Exercise: setting the band gap of SiGeN2O (P2_1) by changing the biaxial strain in the (010) plane

The goal is to find the biaxial strain in the (010) plane that brings the band gap of SiGeN2O (P2_1) to 5.43 eV, with a tolerance of 0.02 eV. Each run is an HSE06@PBE calculation in GPAW 26.7.0. The crystal structures had been relaxed with PBEsol before these calculations. The available runs cover -1.5, -0.75, 0, +0.75 and +1.5 %, and no other settings.

We start at 0 % and get 5.37 eV. The result is too low, but a single run cannot tell us which way to move. A second run at -1.5 % gives 5.49 eV. The linear estimate from the last two runs is about -0.75 %. Of the available settings, -0.75 % is nearest. It gives 5.44 eV. That meets the target of 5.43 eV within the tolerance, and the search ends.